Out of 9 crystals of space group P-6m2 that contain nitrogen, which has a density of states near the Fermi level of 0.30 states/eV per atom, within 0.01 states/eV per atom? I computed candidates one after another with LAK in VASP. Relaxation was done separately, with r2SCAN. The mean atomic mass is already known for each candidate:

```
candidate   mean atomic mass (u)
HfMoN2                        76
Zr3WN4                        64
Ta4WN5                        98
Zr3MoN4                       53
TiTa2Nb2N5                    67
TiMo3N4                       49
Ta2Nb2VN5                     67
Ti4AlCoN2                     38
Ta2Nb2CrN5                    67
```

For crystals of space group P-6m2 that contain nitrogen, previous calculations show mean atomic mass and density of states near the Fermi level mostly moving in opposite directions: a higher mean atomic mass, a lower density of states near the Fermi level. The choice follows from that. The first candidate is Zr3WN4, with a density of states near the Fermi level of 0.32 states/eV per atom. Since the value is too high, the next candidate is TiTa2Nb2N5, whose mean atomic mass is higher (67 u). Result: 0.29 states/eV per atom. So this one matches 0.30 states/eV per atom, and the search ends here.